To locate the thickness of a film with (10-10) faces that brings the minimum direct gap of MgTe (NiAs type) to 1.98 eV (tolerance 0.03 eV), we carried out a series of r2SCAN calculations with the unnamed plane-wave code. Calculations are available only at the following settings: 7.2, 10.9, 14.5 and 18.1 Å.

The search started at 10.9 Å with a result of 2.12 eV. As the result lies above the target and a single run does not indicate which way to proceed, we tried 7.2 Å, which gives 2.37 eV. Since the last step increased the deviation, we turned to the other side, at 18.1 Å, which gives 1.87 eV. Because the target lies between the values at 10.9 Å and 18.1 Å, an intermediate setting, 14.5 Å, was tried. It gives 1.99 eV. This agrees with the target of 1.98 eV within the tolerance, and the search ends after four runs.

The table below summarizes all runs described above, in chronological order.

```
thickness (Å)  minimum direct gap (eV)
10.9                              2.12
7.2                               2.37
18.1                              1.87
14.5                              1.99
```